Choosing the strain along [1-100] under uniaxial stress for a desired volume per atom in PrCuO2 (R-3m)

This section determines the strain along [1-100] under uniaxial stress for which PrCuO2 (R-3m) attains a volume per atom of 17.504 Å³, to within 0.010 Å³, using PBE calculations in VASP 6.6.1. The calculations are possible at the settings -2, -1, 0 and +2 % and at no others.

The first calculation, at -2 %, gives 17.227 Å³. Stretching a crystal usually gives it more volume, as is known from physics. With the current value too low, this fixes the side on which the next setting lies, and 0 % was therefore run. Its result was 17.352 Å³. A straight line through the last two results reaches the target at about +2.4 %. The nearest available setting is +2 %, which gives 17.497 Å³. The result of 17.497 Å³ at +2 % is within the tolerance, and +2 % is taken as the answer. In all, three runs were needed.